Using MACE-MPA-0+D3(BJ) in MACE 0.3.16, we will calculate the Young's modulus of 10 crystals of space group C2/m one by one until we find one at 40 GPa, allowing a deviation of 10 GPa.

Here is the formation energy of every candidate, taken from earlier calculations:

```
candidate	formation energy (eV/atom)
MgCdCl4	-1.69
YSc2N3	-1.99
AlIn2Cu3O6	-1.54
Mg4ZnO5	-2.68
MgTiO3	-3.12
AgAsBr4	-0.64
MgSiO3	-2.84
HfSn2Se6	-0.70
ZnCd3Cl8	-1.28
YSc2In3N6	-0.92
```

Among crystals of space group C2/m, those with a higher formation energy have mostly shown a lower Young's modulus in earlier results. That rule guides the choice here. As a first try, YSc2N3 gives 352 GPa. The value lies above the target. A crystal with a higher formation energy is therefore next: AgAsBr4, whose formation energy is -0.64 eV/atom. It gives 20 GPa. Next, we draw a straight line through the last two results. It meets the target near a formation energy of -0.72 eV/atom, so we take HfSn2Se6, the closest remaining candidate at -0.70 eV/atom, and get 39 GPa. This crystal matches the target, which ends the search after three runs.